Exercise: search 11 crystals that contain arsenic for an effective electron mass of 0.159 mₑ. The tolerance is 0.020 mₑ. We calculate one candidate at a time with PBEsol in VASP.

The table lists the band gap of each candidate. These values come from earlier calculations.

```
candidate      structure  band gap (eV)
Li3As             P6/mmm           0.84
AlGa6As4P3           R3m           0.93
AlGaInAs3             Cm           0.52
LaAs3O9           C222_1           2.98
K6NbAsSe8             R3           1.33
NbAsO5            P4/nmm           3.32
Al3GaInAs5            Pm           0.75
SrMg2AsP            P3m1           1.26
Al8Ga2SbAs5P4         C2           1.09
In6AsP5            P-4m2           0.38
Ga5As3P2             R3m           0.83
```

We can use a trend found in earlier results for crystals that contain arsenic. In these crystals, the effective electron mass is mostly larger where the band gap is larger. That guides our choice.

1. The first candidate is Ga5As3P2. Its effective electron mass comes out as 0.059 mₑ.
2. This is too low. So we choose a crystal with a larger band gap: SrMg2AsP, with 1.26 eV. It gives 0.366 mₑ.
3. A linear estimate from the last two results suggests a band gap of about 0.97 eV. Among those left, AlGa6As4P3 is nearest, at 0.93 eV. Its result is 0.152 mₑ.

The result agrees with the target 0.159 mₑ within the tolerance. The search ends with this crystal after three runs.